### Searching among crystals that contain tellurium for a chosen band gap

Which of 12 crystals that contain tellurium comes to a band gap of 2.88 eV, within 0.09 eV, is found by calculating the candidates one after another with r2SCAN+D3(BJ)-ATM+SOC in the unnamed plane-wave code. Earlier calculations already provide the volume per atom of each candidate, as listed below.

| candidate | structure | volume per atom (Å³) |
|---|---|---|
| In4Te2SeS | P3m1 | 32.0 |
| Be5CdTe6 | P31m | 24.1 |
| MgHgTe2 | R3m | 33.9 |
| TeH4CN2 | Pnma | 13.7 |
| ReTeS | P6_3mc | 21.0 |
| Zn3Be3Te4Se2 | P1 | 23.3 |
| CdCu2GeTe4 | I-42m | 28.3 |
| ZnBeTe2 | R3m | 25.2 |
| HgCdTe2 | R3m | 34.7 |
| ZnBeTeSe | P1 | 22.4 |
| Zn3Be3TeSe5 | Cm | 20.6 |
| Al4Te2SeS | P3m1 | 27.3 |

In earlier results for crystals that contain tellurium, the volume per atom and the band gap have mostly moved in opposite directions, so that a larger volume per atom meant a smaller band gap. The search follows this trend.

1. For Al4Te2SeS, tried first, the band gap is 1.14 eV.
2. Too low, so we move to a smaller volume per atom. The choice is Zn3Be3TeSe5, whose volume per atom is 20.6 Å³, and its result is 2.28 eV.
3. Since the value falls short, the search moves to TeH4CN2, whose volume per atom of 13.7 Å³ is smaller. It gives 2.86 eV.

The value now falls within the accepted range around the target, so this is the crystal the search was after.